### Matching a prescribed minimum direct gap within a set of crystals of space group P-6m2

To find which of 10 crystals of space group P-6m2 reaches a minimum direct gap of 2.04 eV within 0.06 eV, the candidates are calculated one by one with PBE in the unnamed code. From earlier calculations, the mean nearest-neighbour distance is available for every candidate. These values appear in the table that follows.

```json
[
  {"candidate": "Li6BiSb", "mean nearest-neighbour distance (Å)": 2.74},
  {"candidate": "GaInAg2O4", "mean nearest-neighbour distance (Å)": 2.10},
  {"candidate": "Mn2PCl", "mean nearest-neighbour distance (Å)": 2.51},
  {"candidate": "La2ScGaO6", "mean nearest-neighbour distance (Å)": 2.09},
  {"candidate": "Mn2BiCl", "mean nearest-neighbour distance (Å)": 2.85},
  {"candidate": "La2BeSb2Te", "mean nearest-neighbour distance (Å)": 2.77},
  {"candidate": "Mn2SbCl", "mean nearest-neighbour distance (Å)": 2.78},
  {"candidate": "Mn2AsCl", "mean nearest-neighbour distance (Å)": 2.62},
  {"candidate": "ScGaIn2O6", "mean nearest-neighbour distance (Å)": 2.06},
  {"candidate": "Li2GaInO4", "mean nearest-neighbour distance (Å)": 1.86}
]
```

As earlier results for crystals of space group P-6m2 show, those with a larger mean nearest-neighbour distance tend to have a smaller minimum direct gap, which serves as a guide in choosing candidates.

Starting with Mn2PCl, the calculation gives 0.55 eV.

Too low a result points to a smaller mean nearest-neighbour distance, and Li2GaInO4, at 1.86 Å, is calculated next, yielding 2.03 eV.

Since the result is close enough to the target of 2.04 eV, this is the crystal sought, found after two runs.